At which share of Hf replaced by Ta does the density of states near the Fermi level of HfFe2 (cubic Laves) reach 0.488 states/eV per atom, within 0.006 states/eV per atom? We answer this with r2SCAN calculations in the unnamed code. Runs can be carried out only at 0, 6.25, 12.5 and 25 %, with no intermediate settings.

Starting from 25 %, the calculation gives 0.556 states/eV per atom. The first run used a setting at one end of the available range and gave a value above the target, so only settings on one side remain. The next run, at 12.5 %, gives 0.507 states/eV per atom.

Linear estimation from the two latest runs gives about 7.7 %. The nearest available setting is 6.25 %, which returns 0.478 states/eV per atom. Between the neighbouring settings 6.25 % and 12.5 %, the results enclose the target of 0.488 states/eV per atom without either falling inside the tolerance. The best available value is 0.478 states/eV per atom, obtained with 6.25 %. Interpolating linearly, the target would be reached at about 8.4 %.